## Matching a prescribed density within a set of crystals that contain arsenic

Calculations with rev-vdW-DF2 in CP2K are used, one candidate at a time, to find which of 12 crystals that contain arsenic has a density of 12.1 g/cm³ to within 0.1 g/cm³.

The following table gives the known mean atomic mass of every candidate.

\begin{tabular}{lrr}
\hline
candidate & structure & mean atomic mass (u) \\
\hline
GaIn5As3P3 & P3m1 & 80.13 \\
Sr2ZnAs2 & I4/mmm & 78.09 \\
B2AsN & P-4m2 & 27.64 \\
KSnAs & P6\_3mc & 77.58 \\
TaAs & I4\_1md & 127.94 \\
SnPbAs2 & R3m & 118.94 \\
Al4As3P & P-43m & 45.46 \\
AlIn2As2P & Imm2 & 72.91 \\
AlIn4Sb4As & Imm2 & 104.82 \\
Al5GaAs3P3 & P3m1 & 43.53 \\
B3AsN2 & Imm2 & 22.56 \\
Al3InAsP3 & Pmm2 & 45.45 \\
\hline
\end{tabular}

The choice of the next candidate draws on earlier results for crystals that contain arsenic: there, a higher mean atomic mass mostly accompanies a higher density. Starting with SnPbAs2, the calculation gives 5.6 g/cm³. Too low a result points to a higher mean atomic mass, and TaAs, at 127.94 u, is calculated next, yielding 12.1 g/cm³. After two runs, TaAs is found to meet the target of 12.1 g/cm³ with 12.1 g/cm³.